Crystals of three elements: screening for a given minimum direct gap

This page records a search among 11 crystals of three elements for a minimum direct gap of 2.1 eV (tolerance 0.1 eV). Calculations were done one by one with MS2 in VASP. I used structures that had already been relaxed with PBE.

The candidates, with their known mean atomic mass:

| candidate | structure | mean atomic mass (u) |
|---|---|---|
| GeSnO4 | Pmn2_1 | 42.6 |
| Ga2AsP | P2_1/m | 61.3 |
| InBN2 | Cm | 38.4 |
| GeSn3O8 | C2/m | 46.4 |
| LiNbO3 | R3c | 29.6 |
| YScO3 | P3m1 | 36.4 |
| Rb3Au3Sb2 | R-3m | 136.4 |
| CdPbTe2 | P3m1 | 143.7 |
| In2Ge2O7 | Fd-3m | 44.3 |
| GaInN2 | Cm | 53.1 |
| TiSi3O8 | C2/m | 21.7 |

Among crystals of three elements, a higher mean atomic mass has mostly gone with a smaller minimum direct gap in earlier results, so I let that guide which candidate to try. The first candidate is GeSn3O8, and its minimum direct gap comes out as 0.9 eV. That is too low, so next is a crystal with a lower mean atomic mass: TiSi3O8, with 21.7 u. It gives 2.2 eV. That is close enough to 2.1 eV, so the search ends with this crystal.